Looking among 14 point defects in crystals that contain boron for a substitution energy of 1.8 eV within 0.1 eV. Substitution energy is calculated for one candidate at a time, with PBE in GPAW 26.7.0. The distance to the site's neighbours of each candidate is known from earlier calculations.

| candidate | crystal structure | defect | mean distance to neighbours (Å) |
|---|---|---|---|
| LaAl2Ru2B | P4/mmm | Cu-doped, cell of 24 atoms | 2.0965 |
| Be2B | antifluorite | Al-doped, cell of 48 atoms | 2.0807 |
| FeB4 | Pnnm | Mo-doped, cell of 40 atoms | 2.2264 |
| Al2BAs3 | P3m1 | Si-doped, cell of 24 atoms | 2.0054 |
| LiGeB4 | Pmmm | In-doped, cell of 24 atoms | 2.6124 |
| InBP2 | P-4m2 | Sn-doped, cell of 32 atoms | 2.5203 |
| BPO4 | I-4 | Ge-doped, cell of 30 atoms | 1.9301 |
| In2BAs2P | I-4m2 | Ge-doped, cell of 30 atoms | 2.6799 |
| Al2B3P5 | R3m | Zn-doped, cell of 30 atoms | 2.2852 |
| Na3BP2 | P2_1/c | Ge-doped, cell of 24 atoms | 1.9628 |
| AlInBAs3 | P3m1 | Cd-doped, cell of 24 atoms | 2.5819 |
| B2AsN | P-4m2 | Te-doped, cell of 32 atoms | 2.1463 |
| BAs | wurtzite | Se-doped, −2% biaxial strain in the (0001) plane, cell of 36 atoms | 2.1063 |
| BP | I-4m2 | S-doped, +1.6% biaxial strain in the (001) plane, cell of 32 atoms | 2.0112 |

In earlier results for point defects in crystals that contain boron, the substitution energy is mostly lower when the distance to the site's neighbours is larger. This is used to pick candidates.

Start with Mo-doped FeB4. Its substitution energy is 0.6 eV. The result is too low, so S-doped BP follows, its distance to the site's neighbours smaller at 2.0112 Å. Result 1.8 eV. That meets the target. The search ends with this crystal after two runs.